The task is to pick out, from 13 crystals of space group P2 that contain silicon, a crystal whose maximum zone-centre phonon frequency without LO shift is 424.75 cm⁻¹ within 30.00 cm⁻¹. Each candidate is calculated in turn with MACE-MPA-0, using MACE 0.3.16.

From earlier calculations, the mean nearest-neighbour distance of each candidate is already known. Here they are:

| candidate | mean nearest-neighbour distance (Å) |
|---|---|
| WSiGeO6 | 1.707 |
| ZrWSi4 | 2.571 |
| HfTaMoSi6 | 2.572 |
| HfTaVSi6 | 2.541 |
| MgTa2SiO8 | 1.874 |
| NbSiO4 | 1.706 |
| HfSiGeO6 | 1.703 |
| SiSnSe4 | 2.382 |
| TiSiGeO6 | 1.689 |
| TiTaVSi6 | 2.519 |
| ZrTiMoSi6 | 2.556 |
| ZrTiV4Si12 | 2.496 |
| SiSn3O8 | 1.913 |

Among crystals of space group P2 that contain silicon, a larger mean nearest-neighbour distance has mostly gone with a lower maximum zone-centre phonon frequency without LO shift in earlier results. That helped decide which candidate to try. I started with NbSiO4, which gave 1013.11 cm⁻¹. Too high, so the search moved to a larger mean nearest-neighbour distance. The next candidate, TiTaVSi6 with 2.519 Å, gave 408.59 cm⁻¹. That matches the target of 424.75 cm⁻¹ within the tolerance, so this is the crystal I was looking for. It took two runs to find it.